**Finding the biaxial strain in the (001) plane that gives Li2SiO3 (Cmc2_1) the wanted mean nearest-neighbour distance**

We want the biaxial strain in the (001) plane at which Li2SiO3 (Cmc2_1) has a mean nearest-neighbour distance of 1.702 Å, within 0.001 Å. The calculations for this are done with r2SCAN in VASP. For this question, the runs are limited to -3.6, -2.4, -1.2 and 0 %. Other settings cannot be computed here.

For a start, we try -3.6 %, which gives 1.694 Å.

The current result is too low. We can use what we know, namely that stretching a crystal usually moves its atoms apart, to pick -2.4 % as the next setting. It gives 1.702 Å. We have hit the target of 1.702 Å closely enough, so no more runs are needed. In total the search took two runs.